The target is a density of 3.768 g/cm³, with a tolerance of 0.040 g/cm³. We compute candidates from 12 crystals of space group P-6 that contain chlorine one after the other, using PBEsol in VASP 6.6.1. The candidates and their known mean atomic mass are:

```json
[
  {"candidate": "Mg4AsBr4Cl", "mean atomic mass (u)": 52.72},
  {"candidate": "LaYBr3Cl3", "mean atomic mass (u)": 71.73},
  {"candidate": "EuLuCl6", "mean atomic mass (u)": 67.45},
  {"candidate": "LaSmCl6", "mean atomic mass (u)": 62.75},
  {"candidate": "LaPrCl6", "mean atomic mass (u)": 61.56},
  {"candidate": "SmLuCl6", "mean atomic mass (u)": 67.25},
  {"candidate": "LaYCl6", "mean atomic mass (u)": 55.06},
  {"candidate": "LaCeCl6", "mean atomic mass (u)": 61.47},
  {"candidate": "BaSr2Cl6", "mean atomic mass (u)": 58.36},
  {"candidate": "LaNdCl6", "mean atomic mass (u)": 61.98},
  {"candidate": "La2Br3Cl3", "mean atomic mass (u)": 77.99},
  {"candidate": "LuYCl6", "mean atomic mass (u)": 59.57}
]
```

Among crystals of space group P-6 that contain chlorine, a higher mean atomic mass mostly goes with a higher density, according to earlier results. We use this to pick the next candidate.

1. The search opens with La2Br3Cl3. Its density is 4.661 g/cm³.
2. Too high. Next comes SmLuCl6, with a lower mean atomic mass of 67.25 u. We obtain 4.835 g/cm³.
3. For SmLuCl6 the value moves the wrong way. The mean atomic mass guides the search only in part, and we continue. Since the result is too high, we go to a lower mean atomic mass: Mg4AsBr4Cl, at 52.72 u, gives 3.187 g/cm³.
4. A linear estimate from the last two results places the target near a mean atomic mass of 57.84 u. We take BaSr2Cl6, the closest remaining candidate at 58.36 u, and obtain 3.780 g/cm³.

This crystal is the one the search looks for, and the search ends after four runs.